### Minimum direct gap of W3MoSe8 (Imm2) as a function of strain along [001] under uniaxial stress

We want to know the strain along [001] under uniaxial stress at which W3MoSe8 (Imm2) has a minimum direct gap of 1.46 eV, to within 0.01 eV. The runs below were done with GFN1-xTB in tblite. Before these calculations, all structures had been relaxed with rVV10. Keep in mind that runs exist for -3, -1.5, 0, +1.5 and +3 % only.

The first run, at 0 %, gives 1.40 eV. The result is below the target. A single run does not tell us the direction, so a second one follows at +3 %, giving 1.26 eV. Drawing a straight line through the last two results, we expect the target at about −1.3 %. The run at −1.5 %, the nearest setting we can use, gives 1.46 eV. Since this is within the tolerance, the search is complete.